# TiPt3 (Cu3Au type): the biaxial strain in the (001) plane that gives a chosen volume per atom

This section asks which biaxial strain in the (001) plane gives TiPt3 (Cu3Au type) a volume per atom of 14.95 Å³, within 0.04 Å³, and answers it with MACE-MPA-0 calculations in MACE. Calculations can be done at -2.4, -1.2, 0, +1.2 and +2.4 % and at no other setting.

The first run, at 0 %, gives 15.33 Å³. It is known that stretching a crystal usually gives it more volume. With the current value too high, the search continues at -1.2 %, which yields 15.15 Å³. A linear estimate from the last two runs puts the target at about -2.5 %. The nearest available setting, -2.4 %, gives 14.96 Å³. With this value the target of 14.95 Å³ is met, and no further run is needed.